Here is how I found the share of In replaced by Al at which In4SbAs2P (Pmm2) has a formation energy of -0.35 eV/atom, to within 0.01 eV/atom. All runs were done with PBE in VASP. The settings open to us are 0, 25, 50, 75 and 100 %, and no other values can be run.

My starting point was 0 %, and the result there was -0.19 eV/atom. Because the run at the end of the range already gave too high a value, the remaining candidates all lay on one side of it. Of those, 25 % was next, and it gave -0.24 eV/atom. The last two runs, joined by a straight line, point to about 80 %. I ran the nearest setting available, 75 %, which came out at -0.35 eV/atom. Since this lies within the tolerance, the search was complete after three runs.